The question was at which biaxial strain in the (001) plane the minimum direct gap of Al3Sb2As (Imm2) reached 1.025 eV, within 0.006 eV. We answered it with PBE+D3(BJ) calculations in ABINIT 10.8.3. The geometries came from an earlier relaxation with PBE. We could run the calculations at -3, -2, -1 and 0 % and at no other settings.

The first run was at 0 %. It gave 1.010 eV. The first run had used the setting at one end of the range. Its result was too low. Only settings on one side were left. The next was -2 %. It gave 1.070 eV. One result at -2 % was on one side and one at 0 % on the other. We ran at -1 %, between them, and got 1.041 eV. -1 % and 0 % were neighbouring settings. The target of 1.025 eV lay between their results. Neither result was within the tolerance. The closer one was 0 %, at 1.010 eV. A straight line between the two results reached the target at about -0.5 %.

The runs were as follows, in order.

```
strain (%)  minimum direct gap (eV)
0                             1.010
-2                            1.070
-1                            1.041
```